Out of 9 crystals of space group R32, which one comes to an effective electron mass of 1.32 mₑ, within 0.04 mₑ? We check the candidates one after another with PBE in SIESTA. Previous calculations provide a starting point: the minimum direct gap of each candidate, shown here.

<table>
<tr><th>candidate</th><th>minimum direct gap (eV)</th></tr>
<tr><td>CdSiO3</td><td>2.01</td></tr>
<tr><td>ZrAl2PbO6</td><td>2.83</td></tr>
<tr><td>MgHfO3</td><td>4.57</td></tr>
<tr><td>LaLuAl2O6</td><td>4.85</td></tr>
<tr><td>HfAl2PbO6</td><td>3.10</td></tr>
<tr><td>HfCdO3</td><td>2.47</td></tr>
<tr><td>YAlO3</td><td>4.11</td></tr>
<tr><td>LaYAl2O6</td><td>4.59</td></tr>
<tr><td>MgHfAl2O6</td><td>3.76</td></tr>
</table>

The choice is guided by a pattern seen earlier in crystals of space group R32. Those whose minimum direct gap is larger mostly have a larger effective electron mass.

1. Our first calculation, for MgHfAl2O6, gives 0.57 mₑ.
2. Since the value falls short, we look for a larger minimum direct gap and choose LaLuAl2O6, with 4.85 eV. Its result is 1.68 mₑ.
3. The last two results, joined by a straight line, reach the target at a minimum direct gap of about 4.50 eV. Among the remaining crystals, MgHfO3 is nearest with 4.57 eV, giving 0.65 mₑ.
4. On a straight line through the last two results, the target falls at a minimum direct gap of about 4.75 eV. So we try LaYAl2O6, the closest one left at 4.59 eV, and get 1.30 mₑ.

That matches the target of 1.32 mₑ, so this crystal is the one the search was after.